### Crystals that contain tellurium with a desired density

PET-MAD-S 1.6 calculations in UPET, one candidate at a time, are used to find which of 10 crystals that contain tellurium reaches a density of 6.28 g/cm³ within 0.10 g/cm³. For guidance, the mean atomic mass of each candidate is listed:

```
candidate	structure	mean atomic mass (u)
CdPb5Te6	C2/m	159.5
In3AgSb2Te2	P-4m2	118.9
Zn3Te2Se	C222	88.4
HgTe	P3_221	164.1
SbAsTe2S	C2/m	96.8
MgCdHg2Te4	Pmm2	131.0
ZnHg2TeSe2	Immm	125.4
Cd5Hg3Te8	Cm	136.5
Na4MgTe2BrCl	I4mm	54.1
CdPbTe2	P-4m2	143.7
```

Earlier results show that crystals that contain tellurium with a higher mean atomic mass mostly have a higher density. The selection follows this trend.

For Cd5Hg3Te8, the first candidate, the density is 6.42 g/cm³. Too high. A lower mean atomic mass is needed, so MgCdHg2Te4 (mean atomic mass 131.0 u) is calculated, giving 6.22 g/cm³. This crystal is the one sought, and the search ends.